Goal: a volume per atom of 17.168 Å³ (tolerance 0.030 Å³) for SiO2 (Fd-3m), by adjusting the pressure. Method: PBE in Quantum ESPRESSO. Calculations can be carried out at 0, 1.5, 3 and 4.5 GPa and at no other setting.

Starting point: 0 GPa, result 17.332 Å³. The value so far is too high. Since pressure lowers the volume per atom, I moved to 1.5 GPa, which gave 17.155 Å³. The result lies within the tolerance of the target, so no further runs are needed.